For NiCl2 (R-3m), the strain normal to the plane is to be brought to 0.6 %, within 0.1 %, by choosing the biaxial strain in the (0001) plane. Calculations with r2SCAN+rVV10 in VASP 6.6.1 at different settings settle the question. Here the available settings are -2, -1, +1 and +2 %, and results exist for no others.

A first calculation at −2 % yields 1.3 %.

We know that a crystal that is stretched in a plane usually gets thinner across it. With the value so far too high, this tells us to continue with +1 %, and that run yields −0.6 %.

A linear estimate based on the last two runs gives about −0.9 %. The nearest possible setting, −1 %, yields 0.6 %.

That is the answer: −1 %, with a value of 0.6 %, meets the target of 0.6 %, found after three runs.

The table below lists every run described above, in the order in which it was carried out.

| strain (%) | normal strain (%) |
|---|---|
| −2 | 1.3 |
| 1 | −0.6 |
| −1 | 0.6 |